The aim is to find which of 12 crystals that contain lanthanum has a formation energy of -1.625 eV/atom, within 0.100 eV/atom, calculating one candidate at a time with LDA in CP2K 2026.2.

Listed here is volume per atom for the candidates, as found in earlier calculations.

\begin{tabular}{lrr}
\hline
candidate & structure & volume per atom (Å³) \\
\hline
La2ZnSnO6 & R-3 & 12.6 \\
LaAl2 & cubic Laves & 21.4 \\
KLaS2 & R-3m & 27.3 \\
LaZnNi & P-62m & 18.5 \\
LaScO3 & cubic perovskite & 12.8 \\
LaMg3 & Fm-3m & 25.4 \\
LaAgSb2 & P4/nmm & 25.3 \\
LaSb2As3 & P-6m2 & 25.3 \\
LaN & rock salt & 18.0 \\
LaCuO3 & cubic perovskite & 11.0 \\
LaVO4 & I4\_1/amd & 14.6 \\
KLaSn2O6 & I-42m & 12.8 \\
\hline
\end{tabular}

Earlier results for crystals that contain lanthanum show that those with a larger volume per atom mostly have a higher formation energy. This guides the choice among the candidates.

1. The search begins with LaScO3, which gives -3.692 eV/atom.
2. The value lies below the target. A candidate with a larger volume per atom is needed. LaAl2, at 21.4 Å³, gives -0.507 eV/atom.
3. From the last two results, a straight line points to a volume per atom of about 18.4 Å³. Closest to that is LaZnNi, with 18.5 Å³, which gives -0.319 eV/atom.
4. Contrary to the rule of thumb, the value for LaZnNi lies further off, so volume per atom does not settle everything. The search goes on from here. Since the result is too high, LaVO4 is chosen next for its smaller volume per atom of 14.6 Å³, and it gives -3.280 eV/atom.
5. Next, LaN is chosen, since its volume per atom of 18.0 Å³ lies nearest to the 16.8 Å³ given by a straight line through the last two results. It gives -1.570 eV/atom.

That matches -1.625 eV/atom closely enough, so the search stops after five runs.